# Selecting among crystals of 5 elements by effective electron mass

Which of 13 crystals of 5 elements has an effective electron mass of 0.19 mₑ, within 0.02 mₑ? Calculations in GPAW 26.7.0 with r2SCAN answer this, one candidate after another. Earlier calculations give the band gap of each candidate. The table lists them.

```
candidate       structure  band gap (eV)
BaCaMgTeO6          F-43m            3.4
Al7Ga2InSb6As4         Pm            0.8
BaSrZrPbO6          F-43m            3.0
Li2HgSiTeSe3           Cc            1.3
RbZn2BCl2O3           R32            4.4
SnP2H5CI3            Amm2            1.3
CsRbSnI5F            Imm2            1.0
Hf4Ti2SiGeO16       P-4m2            4.3
BaSrZrHfO6         P4/mmm            3.9
RbCaCO3F            P-6m2            5.0
Be2SiGeAs2P2           P1            0.9
Mg2Cd2Te2SeS         Pmm2            1.6
MgZn2CdSi2O8         C2/m            3.0
```

For crystals of 5 elements, earlier results link band gap and effective electron mass. When the band gap is larger, the effective electron mass is mostly larger as well. This guides the search. First, BaCaMgTeO6 is calculated. Its effective electron mass is 0.39 mₑ. The value is too high. We therefore choose a crystal with a smaller band gap. That crystal is BaSrZrPbO6, with 3.0 eV. It gives 0.38 mₑ. The result is too high. The search moves to a smaller band gap. The next candidate is Mg2Cd2Te2SeS, at 1.6 eV. It yields 0.18 mₑ. The value meets the target of 0.19 mₑ. The search ends with this crystal.